## A search over strain along [100] under uniaxial stress for the wanted volume per atom of Tl6BiSb5 (P-4m2)

Which strain along [100] under uniaxial stress brings the volume per atom of Tl6BiSb5 (P-4m2) to 39.463 Å³? We accept anything within 0.020 Å³. To find out, we run PBE in the unnamed plane-wave code. There are runs at -3, -2, -1 and 0 %. Those are the only settings we can use.

At 0 %, the first run gives 39.862 Å³. The value came out too high. What we know is that stretching a crystal usually gives it more volume. So -1 % is the sensible next step. It gives 39.729 Å³. From a straight line through the last two runs, the target sits at roughly -3.0 %. Running at -3 %, the closest option, gives 39.465 Å³. That is close enough to the target. The search took three runs.